### PbS (rock salt): choosing the biaxial strain in the (001) plane to reach a given minimum direct gap

I searched for the biaxial strain in the (001) plane at which the calculated minimum direct gap of PbS (rock salt) equals 0.88 eV within 0.01 eV. All runs used G0W0@PBE in VASP. The geometry of each crystal comes from a prior relaxation with PBE. I could run the calculations only at the following settings: 0, +0.75, +1.5 and +2.25 %.

I began at +0.75 %, which gave 0.85 eV.

The value was too low. Since one run alone does not indicate the direction, a second run followed at +1.5 %, giving 0.88 eV.

This is within the tolerance, so the search ended there after two runs.